**Finding the biaxial strain in the (010) plane at which MoO3 (Cmcm) reaches a target mean nearest-neighbour distance**

The aim was to find the biaxial strain in the (010) plane that brings the mean nearest-neighbour distance of MoO3 (Cmcm) to 1.8238 Å, within a tolerance of 0.0010 Å, on the basis of rev-vdW-DF2 calculations carried out in VASP. Runs can be carried out only at 0, +1, +2 and +3 %, with no intermediate settings.

The first run, at 0 %, gives 1.8019 Å. So far the value is too low. It is known that stretching a crystal usually moves its atoms apart, and the search therefore continues with +2 %, for which we obtain 1.8160 Å. The linear estimate based on the last two runs is about +3.1 %, and the closest setting that can be used, +3 %, gives 1.8236 Å. The result lies close enough to 1.8238 Å to fall within the tolerance, and no further runs are needed.